Searching crystals of four elements for a given band gap

Search among 8 crystals of four elements for a band gap of 0.72 eV, within 0.09 eV. Each band gap is calculated separately, with revPBE+U in VASP. The crystal structures were relaxed beforehand with a different method, PBE. For each candidate the mean atomic mass is available in advance:

\begin{tabular}{lrr}
\hline
candidate & structure & mean atomic mass (u) \\
\hline
CdPbTeS & R3m & 119.8 \\
CdSnTeS & R3m & 97.7 \\
Sr3HfTi2O9 & P4/mmm & 45.4 \\
Sr3Ti2SnO9 & P4/mmm & 41.4 \\
KGdIr2Se6 & P4/mmm & 105.5 \\
Sr3Ti2PbO9 & P4/mmm & 47.3 \\
EuCdTeS & R3m & 106.0 \\
MgZnSnO4 & Pmc2\_1 & 38.9 \\
\hline
\end{tabular}

Earlier data on crystals of four elements help here. Those with a higher mean atomic mass tend to have a smaller band gap. So the mean atomic mass points to the next candidate.

The first candidate is CdPbTeS. Its band gap comes out at 0.37 eV. The last result is too low. So a crystal with a lower mean atomic mass is next: EuCdTeS, with 106.0 u. It gives 0.73 eV. This crystal matches the target 0.72 eV. The search stops after two runs.